Finding the biaxial strain in the (0001) plane at which Cd2SeS (P-6m2) reaches a target maximum zone-centre phonon frequency without LO shift

Calculations with r2SCAN in VASP 6.6.1 are used to find the biaxial strain in the (0001) plane at which the maximum zone-centre phonon frequency without LO shift of Cd2SeS (P-6m2) equals 214 cm⁻¹ to within 1 cm⁻¹. Within this work, runs are possible at -1.2, 0, +1.2 and +2.4 % and at no other settings.

The first run, at 0 %, gives 219 cm⁻¹. Since the value is too high and one run alone cannot show the direction, a second run follows at +1.2 %, giving 214 cm⁻¹. The tolerance is satisfied at this point, which concludes the search.